A crystal with a minimum direct gap of 3.081 eV, within a tolerance of 0.100 eV, is sought among 15 crystals that contain aluminium. Calculations are performed one crystal at a time, with r2SCAN+rVV10 in VASP.

The table below lists the mean nearest-neighbour distance of the candidates, as determined in earlier calculations.

| candidate | structure | mean nearest-neighbour distance (Å) |
|---|---|---|
| AlB2N3 | P-3m1 | 1.59 |
| Al3B4N7 | Cm | 1.52 |
| AlIn2Sb3 | P3m1 | 2.74 |
| InAlN2 | P4/mmm | 2.20 |
| AlBiO3 | cubic perovskite | 2.03 |
| LuAlGaN3 | Imm2 | 2.08 |
| Al3B5N8 | Amm2 | 1.51 |
| GaAlAs2 | P-4m2 | 2.45 |
| Al4C3 | R-3m | 1.96 |
| LaYAl2O6 | P-3m1 | 1.94 |
| Al2SeS | P-6m2 | 2.38 |
| Al2B4As3N3 | Amm2 | 1.70 |
| AlIn3Sb4 | P3m1 | 2.76 |
| Al2GaAs3 | Imm2 | 2.45 |
| AlGaIn2As4 | P-42m | 2.51 |

Earlier results for crystals that contain aluminium show that those with a larger mean nearest-neighbour distance mostly have a smaller minimum direct gap. This is used to guide the choice of candidates.

1. A first calculation for AlIn2Sb3 gave a minimum direct gap of 0.603 eV.
2. To bring the value up, the next pick had a smaller mean nearest-neighbour distance. It was LaYAl2O6, whose mean nearest-neighbour distance was 1.94 Å, and the result was 4.365 eV.
3. Joining the last two results by a straight line, the target corresponds to a mean nearest-neighbour distance of approximately 2.21 Å. The calculation for InAlN2, the nearest remaining candidate at 2.20 Å, gave 3.065 eV.

With this result inside the tolerance, the search among the crystals was concluded after three runs.